The task was to find the strain along [110] under uniaxial stress at which the mean nearest-neighbour distance of AlAs (zinc blende) reached 2.4500 Å, within 0.0010 Å. This was answered with calculations using PBEsol in VASP. The available settings were -3, -1.5, 0, +1.5 and +3 %, and no runs were made at other values.

The first run, at 0 %, gave 2.4600 Å. Because stretching a crystal usually moves its atoms apart, a value that was too high pointed towards -1.5 %. The run at -1.5 % gave 2.4495 Å. This was close enough to the target, and we stopped the search at that point. By interpolating between the runs, we estimated that exactly 2.4500 Å lay at about -1.43 %.